This section searches for the biaxial strain in the (001) plane that brings the mean nearest-neighbour distance of Si3Ge4Sn3 (Cm) to 2.481 Å, within 0.001 Å. All runs use GFN1-xTB in tblite. Our runs are limited to the settings -3, -2, -1 and 0 %.

We start at 0 % and obtain 2.488 Å.

So far the result is too high. We know that stretching a crystal usually moves its atoms apart. This points to -1 %, which yields 2.481 Å.

This lies within the tolerance of the target, so the search ends after two runs.